Finding the shear strain between [001] and [110] that gives SiO2 (rutile) a target mean nearest-neighbour distance

At what shear strain between [001] and [110] does the mean nearest-neighbour distance of SiO2 (rutile) come to 1.7516 Å, within 0.0010 Å? To find out, we ran SevenNet-l3i5 calculations in SevenNet 0.13.0 at several settings. Only the settings 0, +2.25, +4.5 and +6.75 % are available for runs, so the search is limited to these.

At +4.5 %, the first calculation yields 1.7586 Å. Because the result is too high and the trend is not yet known, a second calculation follows at +2.25 %, with 1.7667 Å. From a straight line through the previous two points, the target should lie at roughly +6.4 %. Running at the nearest setting, +6.75 %, gives 1.7510 Å. With that, the result sits within the tolerance of the target, and the search closes after three runs.

The runs discussed so far are summarised below, from first to last.

```
strain (%)  mean nearest-neighbour distance (Å)
4.5                                      1.7586
2.25                                     1.7667
6.75                                     1.7510
```